# Strain along [001] under uniaxial stress that gives Nb5Co4W (P4/mmm) the wanted density

This run series determines the strain along [001] under uniaxial stress at which the density of Nb5Co4W (P4/mmm) reaches 10.21 g/cm³, within 0.01 g/cm³. Each run is a PBEsol calculation in the unnamed code. Only the settings -0.75, 0, +0.75 and +1.5 % are available for runs.

Run one uses 0 %. It yields 10.24 g/cm³. The current value is too high. It is known that stretching a crystal usually lowers its density. The search therefore moves to +1.5 %, which gives 10.18 g/cm³. A straight line through the last two runs reaches the target at about +0.75 %. The nearest available setting is +0.75 %. The run at +0.75 % gives 10.21 g/cm³. The result is close enough to the target. The search finishes after three runs.